Which of 9 crystals that contain silver has a Young's modulus of 134.35 GPa, within 4.00 GPa? We calculate the Young's modulus for one candidate at a time, with PBEsol in the unnamed code. The table lists the volume per atom of each candidate as obtained in earlier calculations.

```
candidate   structure  volume per atom (Å³)
GaAgSiSe4         I-4                  24.6
TaCo2Ag        P4/mmm                  13.1
InCdAgSe3          Cm                  27.6
GaInAg2S4         I-4                  22.4
Ba2Ag2O3         C2/m                  22.1
Ca3Ag3AsP2         P3                  19.6
CuAg5Sn6        P-3m1                  21.7
AlNi2AgTe4      I-42m                  25.7
GaAgTe2         I-42d                  29.8
```

Earlier results show that for crystals that contain silver the volume per atom and the Young's modulus mostly move in opposite directions: a larger volume per atom, a lower Young's modulus. The choice follows this rule. Starting with GaAgSiSe4, we obtain a Young's modulus of 45.69 GPa. Too low. We move to a smaller volume per atom and take Ca3Ag3AsP2 (19.6 Å³), which gives 114.11 GPa. The result is below the target, so the next candidate has a smaller volume per atom. TaCo2Ag, at 13.1 Å³, gives 281.68 GPa. The search has ended without a match. The results so far and the search rule put the wanted volume per atom between 13.1 Å³ and 19.6 Å³, but no untried candidate falls in that range. The closest result came from Ca3Ag3AsP2, with 114.11 GPa.